At which biaxial strain in the (0001) plane does the density of Ga2SbP (R3m) come to 4.85 g/cm³, within 0.01 g/cm³? To answer this, SevenNet-0 calculations are run in SevenNet at several settings. Calculations are possible at -0.5, 0, +0.5 and +1 %. Settings in between these values are not covered.

The first run, at 0 %, gives 4.88 g/cm³. Because stretching a crystal usually lowers its density, and the value so far is too high, the workflow moves to +0.5 %. This run gives 4.85 g/cm³. That is close enough to the target of 4.85 g/cm³, and the search stops after two runs.